The question is at which biaxial strain in the (0001) plane the mean nearest-neighbour distance of Ga4Ni3Pt (R3) reaches 2.4559 Å, within 0.0004 Å. Calculations with PBE in Quantum ESPRESSO 7.5 answer it. Calculations can be performed at 0, +0.5, +1 and +1.5 % and at no other setting.

The search starts at 0 %. The result is 2.4470 Å. The last result was too low. It follows from physics that stretching a crystal usually moves its atoms apart. The search accordingly proceeds to +0.5 %. The run gives 2.4510 Å.

By a straight line through the last two points, the target lies near +1.11 %. +1 % is the nearest setting available. It yields 2.4539 Å. A linear estimate from the last two runs gives about +1.34 %. The closest setting available is +1.5 %. The run there gives 2.4558 Å. This value is within the tolerance around the target of 2.4559 Å. The search is complete after four runs.